Question: which biaxial strain in the (0001) plane brings the volume per atom of CaAl2Si2 (P-3m1) to 21.60 Å³, within 0.06 Å³? Method: PBE in Quantum ESPRESSO. No setting other than 0, +1, +2 and +3 % is open for a run.

At +3 %, the first result is 22.03 Å³.
A value that is too high calls for a change of setting. It is known that stretching a crystal usually gives it more volume. This points to +1 %. With +1 %, the value is 21.45 Å³.
Since the target falls between the values at +1 % and +3 %, the next setting is +2 %. It gives 21.74 Å³.
+1 % and +2 % are neighbouring settings. The target of 21.60 Å³ lies between their results. Neither result is within the tolerance. The closer one is +2 %, with 21.74 Å³. A straight line between the two results reaches 21.60 Å³ at about +1.5 %.